# The strain along a shortest lattice vector under uniaxial stress at which GaTe (single layer) attains a given minimum direct gap

The task is to find the strain along a shortest lattice vector under uniaxial stress that brings the minimum direct gap of GaTe (single layer) to 1.943 eV, within 0.010 eV, with PBEsol calculations in VASP. Calculations are available only at -0.75, 0, +0.75 and +1.5 %.

The initial run at 0 % yields 1.975 eV.

The value exceeds the target, and the way to go is not yet known. A run at +0.75 % gives 1.903 eV. Neither 0 % nor +0.75 %, adjacent among the available settings, gives a result within the tolerance, although the target of 1.943 eV lies between them. The better of the two is 0 %, with 1.975 eV. A straight line through both results meets the target at roughly +0.33 %.